Screening crystals of three elements by maximum zone-centre phonon frequency without LO shift

We look for the crystal among 10 crystals of three elements whose maximum zone-centre phonon frequency without LO shift is 177.26 cm⁻¹, within 20.00 cm⁻¹, and calculate the maximum zone-centre phonon frequency without LO shift of one candidate at a time with r2SCAN in the unnamed code. The table below collects the volume per atom of every candidate, taken from earlier calculations.

```
candidate        volume per atom (Å³)
Al6Sb5P (Pmm2)                   27.8
Y3ZnN (Pm-3m)                    21.6
Nb2SiC (P-6m2)                   13.9
Y3In2N5 (R-3m)                   13.8
Ga3AlN4 (P3m1)                   11.1
RbAsF6 (R-3)                     15.0
AgAu2Pd (F-43m)                  16.9
AlSbAs2 (P-4m2)                  27.7
Al3Sb2P (Imm2)                   26.1
AgAuTe4 (P2/c)                   29.4
```

Earlier results indicate that, within crystals of three elements, the maximum zone-centre phonon frequency without LO shift is mostly lower where the volume per atom is larger. This trend guides the selection. A calculation for Al6Sb5P, the first candidate, yields 401.91 cm⁻¹. That is too high, so the next candidate has a larger volume per atom: AgAuTe4, at 29.4 Å³. It gives 169.97 cm⁻¹. With this result, the search has found the crystal it looks for.